Setting pressure to reach a given density in ScInO3 (R3c)

Search over pressure for ScInO3 (R3c). Goal: density = 5.742 g/cm³ within 0.030 g/cm³. Runs: PBEsol, VASP 6.6.1. Runs are available only at 0, 5, 10, 15 and 20 GPa.

Run 1, at 15 GPa: 6.100 g/cm³. The result is too high, and pressure raises the density. That points to 10 GPa, which was run next and gives 5.961 g/cm³.

A line through the last two results gives about 2.1 GPa. Nearest setting is 0 GPa, result 5.657 g/cm³. From a linear fit to the last two runs, target near 2.8 GPa. Closest setting 5 GPa gives 5.814 g/cm³. The two neighbouring settings 0 GPa and 5 GPa bracket the target of 5.742 g/cm³, yet both results are outside the tolerance, so the search stops here. Nearest result: 5.814 g/cm³, for 5 GPa. Linear estimate of where the target would be reached: 2.7 GPa.